## Screening of crystals of space group I4mm that contain oxygen for a target maximum zone-centre phonon frequency without LO shift

Among 8 crystals of space group I4mm that contain oxygen, a crystal with a maximum zone-centre phonon frequency without LO shift of 378 cm⁻¹ ± 10 cm⁻¹ is sought. Candidates are calculated one by one with PBEsol in Quantum ESPRESSO 7.5.

Earlier calculations give the following values of the bulk modulus for the candidates.

| candidate | bulk modulus (GPa) |
|---|---|
| BaSrTiO4 | 124 |
| Ca4SbAsO | 54 |
| HfTiN2O | 169 |
| CaLaAlO4 | 167 |
| HfGeN2O | 149 |
| LaAlPbO4 | 156 |
| ZrHfN2O | 162 |
| BaLaAlO4 | 146 |

Earlier results for crystals of space group I4mm that contain oxygen show that those with a higher bulk modulus mostly have a higher maximum zone-centre phonon frequency without LO shift. This guides the choice of candidates.

The first candidate is BaLaAlO4. Its maximum zone-centre phonon frequency without LO shift comes out as 590 cm⁻¹.

This is too high, so a crystal with a lower bulk modulus is next: BaSrTiO4, with a bulk modulus of 124 GPa. It gives 547 cm⁻¹.

Too high. Moving to a lower bulk modulus, Ca4SbAsO (54 GPa) is calculated next and gives 378 cm⁻¹.

Ca4SbAsO meets the target with 378 cm⁻¹, after three runs.